I search 12 point defects in crystals that contain aluminium for a substitution energy of 4.245 eV, allowing 0.200 eV. One candidate at a time, I compute the substitution energy with r2SCAN in VASP. From earlier calculations, the candidates have the following distances to the site's neighbours.

```
candidate   crystal structure                      defect  mean distance to neighbours (Å)
Ti4Nb3Al9              P4/mmm   V-doped, cell of 32 atoms                           2.7987
Al2O3                    R-3c  Mn-doped, cell of 40 atoms                           1.9916
LaAl6                  P4/nbm  Zr-doped, cell of 28 atoms                           3.1522
AlGa5As6                 P3m1  Pb-doped, cell of 36 atoms                           2.7393
TaAl4Ir5               P4/mmm  Nb-doped, cell of 40 atoms                           2.8682
Sc3AlN4                  Cmmm   C-doped, cell of 32 atoms                           2.2226
Ta2Al5Ag               P4/mmm  Pt-doped, cell of 32 atoms                           2.9423
ThAl2             cubic Laves  Ge-doped, cell of 24 atoms                           2.8862
Al4GaInAs6               C222   S-doped, cell of 24 atoms                           2.4647
AlIn4Sb4As                R3m  Mg-doped, cell of 30 atoms                           2.7714
YAlAsP                   Pmm2  Te-doped, cell of 32 atoms                           2.8828
KAlSiO4                  P6_3  Fe-doped, cell of 42 atoms                           1.7830
```

I choose using a trend from earlier results for point defects in crystals that contain aluminium: where the distance to the site's neighbours is larger, the substitution energy is mostly lower.

I begin with Nb-doped TaAl4Ir5 and get a substitution energy of 0.006 eV.

To bring the value up I need a smaller distance to the site's neighbours, so I calculate C-doped Sc3AlN4 (2.2226 Å) and find 4.280 eV.

This crystal meets the requirement, and the search ends.